# Search for a chosen net spin moment per atom among crystals that contain oxygen

Calculations with PBEsol in PySCF search 12 crystals that contain oxygen for a net spin moment per atom of 0.43 μB, within 0.09 μB. One candidate is calculated at a time. For each candidate, the density of states near the Fermi level was calculated earlier. These values appear below.

| candidate | DOS within 0.2 eV of the Fermi level (states/eV per atom) |
|---|---|
| NbVO4 (Cmmm) | 0.55 |
| Pr2SeO2 (P-3m1) | 2.69 |
| CrCoBi2O6 (P4mm) | 0.31 |
| MnO (rock salt) | 0.46 |
| EuO (rock salt) | 0.48 |
| MnNiO2 (P4/mmm) | 0.55 |
| SrFeCO2 (P4/mmm) | 0.33 |
| Ba2FeMoO6 (Fm-3m) | 0.18 |
| Ba2NbVO6 (P4/mmm) | 0.28 |
| FeO (rock salt) | 0.61 |
| PrO (rock salt) | 4.16 |
| TiAl2BiO6 (P4/mmm) | 0.26 |

In crystals that contain oxygen, the density of states near the Fermi level and the net spin moment per atom mostly rise together, as earlier results show. Those with a higher density of states near the Fermi level thus tend to have a larger net spin moment per atom. This guided the search.

The search begins with Ba2NbVO6, which gives 0.15 μB.

This is too low. A crystal with a higher density of states near the Fermi level is next. This is FeO, with a density of states near the Fermi level of 0.61 states/eV per atom. It gives 2.00 μB.

A straight line through the two latest results points to a density of states near the Fermi level near 0.33 states/eV per atom. SrFeCO2 has a density of states near the Fermi level of 0.33 states/eV per atom, the closest among those left. The result is 0.34 μB.

The crystal meets the condition. The search took three runs.